Using PET-OMAD-S in UPET 0.3.1, the volume per atom is calculated for candidates from a set of 11 crystals of space group P4mm that contain oxygen, one after another, until one reaches 13.589 Å³ within 0.100 Å³. The table lists each candidate together with its mean atomic mass, which is already known.

```
candidate   mean atomic mass (u)
PbZrO3                      69.3
WSO6                        39.0
MgTiO3                      24.0
WTeO6                       50.9
Ba2ZrTiO6                   51.0
Ba2HfTiO6                   59.7
AgBiO2                      87.2
WSeO6                       44.9
MgZnO2                      30.4
BaSrZrNbO6                  50.5
ReMoO6                      47.3
```

Among crystals of space group P4mm that contain oxygen, a higher mean atomic mass has mostly gone with a larger volume per atom in earlier results, and the search makes use of this. The search begins with WSO6, and the calculation gives 11.982 Å³. The result lies below the target, so the search turns to Ba2HfTiO6, whose mean atomic mass of 59.7 u is higher. Its calculated value is 13.558 Å³. This is close enough to the target of 13.589 Å³, and the search among the crystals ends here.